The question addressed here is at which pressure the density of ZrHf (WC type) reaches 9.77 g/cm³, within 0.02 g/cm³, and calculations with GPAW 26.7.0 at the r2SCAN level are used to answer it. It should be kept in mind that the available settings are limited to 0, 1.5, 3 and 4.5 GPa.

At 3 GPa, the initial calculation yields 10.04 g/cm³.
The result so far was too high, and since pressure raises the density, the next run used 0 GPa, which gave 9.76 g/cm³.
This lies within the tolerance, and the search ended there.